Among 13 films that contain tin, we look for one with an ionisation energy of 7.3 eV, within 0.1 eV. The ionisation energy is calculated with PBEsol using the unnamed code, for one candidate after another. The table below lists the mean nearest-neighbour distance of each candidate, taken from earlier calculations.

| candidate | crystal structure | film | mean nearest-neighbour distance (Å) |
|---|---|---|---|
| GeSn2N4(010) | P2_1/m | 6.6 Å | 1.888 |
| SiGeSnN4(010) | P2_1/m | 7.8 Å | 1.778 |
| GeSnPb3C3(11-20) | P3m1 | 9.9 Å | 2.274 |
| Mg2SnS3(010) | Immm | 5.5 Å | 2.530 |
| SnPb4Se5(110) | I4/mmm | 9.1 Å | 2.939 |
| Si4Ge3SnC2(010) | Cm | 7.3 Å | 2.028 |
| ZnSnO3(001) | C2/m | 5.9 Å | 1.930 |
| Zn2GeSnAs4(100) | I-4 | 14.4 Å | 2.453 |
| Ba6Sn3Pb3S4O14(100) | – | 9 Å, S at the surface | 2.235 |
| SnO2(0001) | P3_221 | 12.5 Å | 1.959 |
| SnPbSe2(110) | – | 9 Å, Sn at the surface | 2.814 |
| ZnSnAsP(010) | Cc | 8.1 Å | 2.405 |
| PbSnS2(10-10) | R-3m | 7.1 Å | 2.663 |

The choice is guided by earlier results for films that contain tin. In these, a larger mean nearest-neighbour distance mostly comes with a lower ionisation energy.

For the first candidate, ZnSnO3(001), the ionisation energy is 7.6 eV. This is too high, so a crystal with a larger mean nearest-neighbour distance comes next: Si4Ge3SnC2(010), with 2.028 Å. It gives 4.7 eV. A straight line through the last two results puts the target at a mean nearest-neighbour distance of about 1.940 Å. Of the remaining candidates, SnO2(0001) comes nearest, with 1.959 Å, and gives 7.3 eV. With this result the search ends: this crystal is the one that was looked for.